Sought: which of 14 crystals of three elements has a density of 3.8 g/cm³, within 0.3 g/cm³. The density is calculated with PBEsol in CP2K 2026.2, one candidate at a time. For guidance, the already known mean atomic mass of every candidate is tabulated below.

```
candidate          mean atomic mass (u)
ScInO3 (R3c)                         42
BaCdF4 (R-3m)                        54
CoAuSn2 (P3m1)                      123
ZrTiN2 (P4/mmm)                      42
Li3NbO8 (I-42m)                      20
TaAl6W (Cmmm)                        66
AlAgTe2 (I-42d)                      98
Rb3NbO8 (I-42m)                      40
FePtB2 (Amm2)                        68
CoPtSi2 (P2_1)                       78
Ti3SnTe8 (P-4)                      107
MgNi3C (Pm-3m)                       42
La2In8Rh (P4/mmm)                   118
GeSb2Se4 (I-4m2)                     90
```

Earlier results for crystals of three elements show that those with a higher mean atomic mass mostly have a higher density. This was used to guide the choice. The first candidate is TaAl6W, with a density of 7.1 g/cm³. Above target, so the next candidate has a lower mean atomic mass: Li3NbO8 at 20 u, giving 3.2 g/cm³. The value lies below the target. A higher mean atomic mass is therefore sought, and Rb3NbO8, at 40 u, gives 3.9 g/cm³. This crystal is the one sought, and the search ends.